**Adjustment of the longitudinal speed of sound of Cu (fcc) through the share of Cu replaced by Al**

For Cu (fcc), the share of Cu replaced by Al is sought at which a longitudinal speed of sound of 5.9 km/s is obtained, with a tolerance of 0.2 km/s. All runs were carried out with PBEsol in VASP. The set of settings for which runs are possible is limited to 0, 25, 75 and 100 %.

At 0 %, a value of 5.1 km/s is obtained. A value that was too low was obtained at the extreme setting used first, so that only one side of the range was left to be searched. The calculation with 75 % gave 6.2 km/s. With the target between the values obtained at 0 % and 75 %, the next run is placed at 25 % and gives 5.4 km/s. The results for 25 % and 75 %, two adjacent settings, lie on either side of 5.9 km/s, and both lie outside the tolerance. 75 % gives the closest value, 6.2 km/s. A linear estimate between the two results places the target at about 56 %.